Using UPET 0.3.1 with PET-MAD-S 1.6, several runs were made to find the biaxial strain in the (0001) plane at which Hf3CN2 (P-3m1) has an in-plane stress of -3.32 GPa, allowing a difference of 0.70 GPa. Calculations can only be carried out at the following settings: -1.6, -0.8, +0.8 and +1.6 %.

The search starts at +1.6 %, where the result is 6.46 GPa. The current result is too high. From physics it is known that more stretching needs more tensile stress. Following this, the next run used -0.8 % and gave -3.40 GPa. With this value inside the tolerance, the search is finished. Interpolation between the runs gives about -0.781 % as the setting for exactly -3.32 GPa.